# Screening crystals that contain hydrogen by electronic permittivity

Here the question is which of 10 crystals that contain hydrogen reaches an electronic permittivity of 6.563, within 0.200. We answer it by calculating one candidate after another with PBE in VASP 6.6.1.

Earlier calculations give the band gap of each candidate, as the table below lists.

\begin{tabular}{lrr}
\hline
candidate & structure & band gap (eV) \\
\hline
Li4AsH & I4\_1/a & 1.0 \\
CaMgHN & I4\_1md & 1.6 \\
Cs2KScH6 & Fm-3m & 2.8 \\
Li4PH & I4\_1/a & 1.2 \\
Li4H3ClO3 & P2\_1/m & 4.7 \\
Li2PtH4 & I4/mmm & 1.9 \\
K2PtH6 & Fm-3m & 4.0 \\
LiCuHBr & R3m & 2.3 \\
SrReH9 & P6\_3/mmc & 3.7 \\
CsAsH2O4 & P2\_1 & 3.8 \\
\hline
\end{tabular}

The choice follows a trend from earlier results for crystals that contain hydrogen: those with a larger band gap mostly have a lower electronic permittivity. A calculation for Li4H3ClO3, the first candidate, yields 2.308. To raise the result, the next candidate is CaMgHN, whose band gap of 1.6 eV is smaller. It gives 6.004. The last two results, joined by a straight line, reach the target at a band gap of about 1.1 eV. Next comes Li4PH, the closest left at 1.2 eV, which gives 6.437. This crystal is the one the search looks for, so the search ends.